Screening films that contain beryllium by electron affinity

To find which of 8 films that contain beryllium reaches an electron affinity of 3.871 eV (within 0.060 eV), I calculated candidates one after the other using PBE in GPAW 26.7.0. The table below collects the band gap of the candidates from earlier calculations.

| candidate | crystal structure | film | band gap (eV) |
|---|---|---|---|
| BeSiN2(110) | I-42d | 10.1 Å | 2.4 |
| BeTe(11-20) | wurtzite | 14.0 Å | 2.1 |
| MgBe2Pb2S5(100) | C2/m | 12.9 Å | 0.9 |
| Zn3Be3Se2S4(010) | Cm | 5.6 Å | 2.3 |
| BeSe(11-20) | wurtzite | 11.0 Å | 3.1 |
| ZnBeTeS(11-20) | R3m | 5.9 Å | 1.4 |
| LiBeP(100) | P4/nmm | 7.2 Å | 1.6 |
| BePdF6(11-20) | R-3 | 12.0 Å | 0.2 |

Earlier results for films that contain beryllium show that those with a larger band gap mostly have a smaller electron affinity, so I used that to guide the choice. Starting with BeSiN2(110), I got an electron affinity of 3.702 eV. Too low, so I picked Zn3Be3Se2S4(010), whose band gap of 2.3 eV is smaller. Its result was 3.888 eV. That matches the target of 3.871 eV, so the search among the crystals ended here after two runs.